This search looks for the pressure that brings the volume per atom of InTlBi2 (P3m1) to 36.3 Å³ within 0.2 Å³. All runs use PBEsol in VASP 6.6.1. Runs are possible only at the following settings: 0, 1.5, 3 and 6 GPa.

At 0 GPa, the first result is 39.1 Å³.

At present the value is too high. Physics tells us that pressure lowers the volume per atom, so 3 GPa comes next. Its result is 36.3 Å³.

Being within the tolerance, this result concludes the search.